Screening point defects in crystals that contain antimony for a wanted defect formation energy

Which of these 12 point defects in crystals that contain antimony reaches a defect formation energy of 1.447 eV (within 0.100 eV)? We check one candidate after another with PBEsol calculations in GPAW 26.7.0. The table below lists the maximum shift of a host atom for each candidate, as found in earlier calculations.

```
candidate,crystal structure,defect,max. shift of a host atom (Å)
BiSbTe2Se,–,"Te vacancy (site 3 of 4), sheet, cell of 19 atoms",0.26
BiSbTe3,–,"Bi-on-Sb antisite, sheet, cell of 20 atoms",0.09
Rb2SbBr6,Fm-3m,"Br interstitial, cell of 37 atoms",1.21
Al2In2SbAs3,R3m,"In-on-Sb antisite, cell of 32 atoms",0.16
Al3Tl3SbAs2P3,P31m,"As vacancy, cell of 35 atoms",0.98
GeSb2Te4,–,"Ge vacancy, sheet, cell of 27 atoms",0.30
Al2SbP,P-4m2,"P vacancy, cell of 31 atoms",0.51
In5SbAs3P,Cm,"Sb-on-As antisite (site 1 of 3), cell of 30 atoms",0.15
B3SbAs2,P3m1,"As vacancy (site 1 of 2), cell of 23 atoms",0.92
Ga3SbAs2,Cm,"Sb-on-As antisite (site 1 of 4), cell of 36 atoms",0.14
Li6SbAs,R-3m,"Li vacancy (next to 1 As, 4 Li and 3 Sb), cell of 31 atoms",0.83
Ga3Sb2As,I-4m2,"Sb-on-Ga antisite (next to 4 Sb), cell of 30 atoms",0.25
```

For point defects in crystals that contain antimony, earlier results suggest that the maximum shift of a host atom and the defect formation energy tend to rise together: a larger maximum shift of a host atom mostly means a higher defect formation energy. That guides which candidate to try. Our first calculation is for the As vacancy in B3SbAs2. The result is 4.352 eV. Too high, so the next candidate should have a smaller maximum shift of a host atom. We take the Bi-on-Sb antisite in BiSbTe3 (0.09 Å) and get −0.240 eV. Drawing a straight line through the last two points, the target should be near a maximum shift of a host atom of 0.39 Å. We take the Ge vacancy in GeSb2Te4 (0.30 Å), the nearest one left, and get 1.489 eV. The result falls inside the tolerance, so this crystal is the one we were after.